At which biaxial strain in the (0001) plane does the mean nearest-neighbour distance of ZrTiW3C5 (R3m) reach 2.176 Å, within 0.002 Å? Calculations with PBEsol in VASP 6.6.1 answer this. Values are available at -2.4, -1.2, 0, +1.2 and +2.4 %. Other settings have no entries.

The first run, at -2.4 %, gives 2.160 Å. So far the result is too low. We know that stretching a crystal usually moves its atoms apart. This points to 0 %, which gives 2.177 Å. This matches the target of 2.176 Å within the tolerance. The search stops after two runs. Interpolating between the runs gives about -0.14 % for exactly 2.176 Å.